Which pressure gives AlBN2 (P-6m2) the wanted minimum direct gap

For AlBN2 (P-6m2), we vary the pressure and calculate the minimum direct gap with rVV10 in Quantum ESPRESSO until it meets 2.358 eV, within 0.020 eV. We can run calculations only at 0, 2, 4 and 6 GPa.

We start at 2 GPa and obtain 2.233 eV.
The value lies below the target. A single run gives no direction, so we try 4 GPa next and obtain 2.130 eV.
From a linear estimate on the last two points, the target lies at about −0.4 GPa. The run at the nearest setting, 0 GPa, gives 2.371 eV.
This value falls within the tolerance, and the search concludes.